# Search over the strain along [0001] under uniaxial stress for a target density in CoPdO2 (R-3m)

Objective: the strain along [0001] under uniaxial stress at which CoPdO2 (R-3m) has a density of 8.139 g/cm³, to within 0.007 g/cm³. Method: HSE06 as implemented in the unnamed plane-wave code. Calculations are available only at the following settings: -2, -1, 0, +1 and +2 %.

Starting at 0 %, the calculation returns 8.070 g/cm³. It is known that stretching a crystal usually lowers its density. As the value so far is too low, the search moves to -2 %, which gives 8.139 g/cm³. As this is within tolerance of the target value, no further runs are needed.